Which of 10 crystals that contain sulfur has a density of 4.0 g/cm³, within 0.1 g/cm³? We answer this by calculating candidates one by one with PBEsol+D3 in SIESTA. The candidates and their known mean atomic mass are these:

| candidate | structure | mean atomic mass (u) |
|---|---|---|
| CdHg2S3 | Cm | 101.63 |
| SnS2 | I-42d | 60.94 |
| Cd5HgSeS5 | P31m | 83.49 |
| LiSbS2 | R-3m | 48.21 |
| Mg4TeS3 | P3m1 | 40.12 |
| Zn2SeS | P3m1 | 60.45 |
| CsKS3 | Cmc2_1 | 53.64 |
| MgCdS2 | R3m | 50.21 |
| BiSbS3 | R3m | 85.38 |
| Zn4S3O | P-43m | 46.71 |

Earlier results for crystals that contain sulfur show that those with a higher mean atomic mass mostly have a higher density. This guides the choice of the next candidate. We begin with CsKS3, which gives 3.2 g/cm³. The value lies below the target, so the next candidate should have a higher mean atomic mass. We choose SnS2 (60.94 u) and obtain 4.0 g/cm³. This is the crystal we wanted, and the search ended after two runs.